Locating the pressure at which NaYGe2O6 (P4/mmm) reached the desired lattice parameter c

The search concerned NaYGe2O6 (P4/mmm): at which pressure would its lattice parameter c be 7.374 Å, within 0.008 Å? It was carried out with PBEsol in GPAW. Only the settings 0, 4, 8 and 16 GPa were open to calculation.

The search began at 0 GPa, where the value came out at 7.536 Å.

So far the result had been too high. It is known that pressure usually shortens the lattice parameters. The search therefore moved to 8 GPa, and this gave 7.450 Å.

A straight line through the last two runs reached the target at about 15.1 GPa. The nearest available setting was 16 GPa, which gave 7.376 Å.

The result was therefore close enough to the target of 7.374 Å, and no further runs were made.